## Search among crystals of space group P-4m2 that contain phosphorus for a specified value of the band gap

Among 12 crystals of space group P-4m2 that contain phosphorus, the one with a band gap of 1.475 eV, within 0.060 eV, is sought. The band gap is calculated for one candidate at a time with WC in FLEUR MaX-R8.1. Structural relaxation was carried out with PBE before the calculations reported here. For all candidates, the mean atomic mass is available beforehand. The values are listed below.

```
candidate    mean atomic mass (u)
In2AsP                      83.88
Ga2SbP                      73.05
In2PN                       68.66
GaAlP2                      39.66
Ga2PN                       46.11
Al2AsP                      39.96
Mn3IrP                      77.60
Ga2AsP                      61.34
Al2Ga4Sb3P3                 65.92
Al2GaInP4                   45.30
Li2Zn2AsP                   41.76
Ni2PCl                      45.95
```

The choice of the next candidate was guided by earlier results for crystals of space group P-4m2 that contain phosphorus, according to which the band gap mostly falls as the mean atomic mass rises.

The calculation for Ni2PCl, chosen as the first candidate, gives 0.000 eV. A crystal with a lower mean atomic mass is required because the result lies below the target. GaAlP2, with a mean atomic mass of 39.66 u, is calculated next and gives 1.502 eV. This crystal is thus the one sought, and no further candidates were calculated. In total, two runs were made.